# A crystal of the required effective hole mass among crystals of two elements

The target was an effective hole mass of 0.459 mₑ, with a tolerance of 0.070 mₑ, and the candidates were 12 crystals of two elements. Each run used PBEsol in the unnamed code and covered a single candidate.

Each candidate's minimum direct gap had been calculated earlier. The values were as follows.

| candidate | structure | minimum direct gap (eV) |
|---|---|---|
| CdS | wurtzite | 1.1 |
| ZnSe | R3m | 1.3 |
| RuAs4 | P-1 | 0.7 |
| ZnTe | R3m | 1.3 |
| SiGe5 | Imm2 | 0.5 |
| Ta2O5 | Cmmm | 2.8 |
| BN | wurtzite | 8.2 |
| SiS2 | C222_1 | 2.6 |
| Y2Se3 | Immm | 1.7 |
| Ge3C5 | P-43m | 1.6 |
| Ga2O3 | R-3c | 3.0 |
| ZnS | R3m | 2.1 |

For crystals of two elements, earlier results indicated that a larger minimum direct gap mostly went with a larger effective hole mass. We used this to choose among the candidates. The first candidate was ZnSe, whose effective hole mass came out as 0.258 mₑ. The value lay below the target, so the search moved to a larger minimum direct gap. For Y2Se3, with 1.7 eV, the calculation gave 0.351 mₑ. The last value fell short of the target, so ZnS, with its larger minimum direct gap of 2.1 eV, was calculated next, giving 0.430 mₑ. The value was close enough to 0.459 mₑ, and the search stopped with this crystal.